Task: determine the strain along [001] under uniaxial stress for which the transverse strain of AlAs (zinc blende) equals 0.38 % to within 0.08 %, using PBE calculations in Quantum ESPRESSO. Restrict the search to -2.4, -1.2, +1.2 and +2.4 %, since these are the only settings at which runs can be carried out.

The first run, at +1.2 %, gives −0.38 %. The current result is too low. Given that a crystal that is stretched in one direction usually shrinks across it, −1.2 % is the sensible next choice, and it yields 0.39 %. This meets the target: at −1.2 % the value is 0.39 %, against 0.38 %, after two runs.